Picking a crystal by its maximum zone-centre phonon frequency without LO shift from crystals of the CdI2 type

Using PBE+D3(BJ) in GPAW, I calculate the maximum zone-centre phonon frequency without LO shift of 8 crystals of the CdI2 type one by one until one comes to 218.0 cm⁻¹, within 6.0 cm⁻¹. For each candidate, the bulk modulus is known from earlier work, and I collect the values in the following table.

```
candidate,bulk modulus (GPa)
TaSe2,49.8
NbS2,53.5
HfTe2,33.0
TaS2,53.1
HfS2,40.2
TiS2,47.9
ZrS2,40.6
SnSe2,35.0
```

I choose the candidates using a trend from earlier results: among crystals of the CdI2 type, the maximum zone-centre phonon frequency without LO shift is mostly higher where the bulk modulus is higher.

For ZrS2, the first candidate, I get a maximum zone-centre phonon frequency without LO shift of 322.7 cm⁻¹. This is too high, so I take a crystal with a lower bulk modulus next: HfTe2, whose bulk modulus is 33.0 GPa. It gives 186.4 cm⁻¹. The last two results, joined by a straight line, point to a bulk modulus of about 34.8 GPa. I pick SnSe2, the nearest remaining candidate with 35.0 GPa, which gives 241.3 cm⁻¹. After three runs, I have not found the crystal I am looking for. The results so far and the rule that guided the search put its bulk modulus between 33.0 GPa and 35.0 GPa, but none of the candidates I have not yet tried falls in that range. The closest result was for SnSe2, at 241.3 cm⁻¹.